To find the biaxial strain in the (001) plane that brings the mean nearest-neighbour distance of Sr2TiNbO6 (P4/mmm) to 2.1540 Å within 0.0007 Å, runs with SevenNet-0 in SevenNet are made at several settings. Runs could be performed at 0, +0.5, +1 and +1.5 % and at no other settings.

A first calculation at 0 % gives 2.1518 Å. Here the value was too low, and stretching a crystal usually moves its atoms apart. The next setting chosen on that basis was +1 %, giving 2.1578 Å. The last two runs, joined by a straight line, point to about +0.37 %. The closest available setting, +0.5 %, gives 2.1555 Å. The search therefore ends without a match. Its closest result is 2.1555 Å, obtained with +0.5 %. The target of 2.1540 Å lies between the results for 0 % and +0.5 %, and a straight line through them would reach it at roughly +0.30 %.